The aim is to find the biaxial strain in the (001) plane at which NiSi3P4 (I-42m) reaches a minimum direct gap of 0.569 eV, to within 0.005 eV. We use r2SCAN calculations, run in VASP. Calculations are only available at the following settings: -1, 0, +1 and +2 %.

The first run, at 0 %, gives 0.634 eV. The result is too high, and with just one run the direction is unclear. We therefore try -1 %, which gives 0.674 eV.

The linear estimate from the last two runs is about +1.6 %. The nearest setting we can use is +2 %, and it gives 0.572 eV. That is within the tolerance, so the search stops here.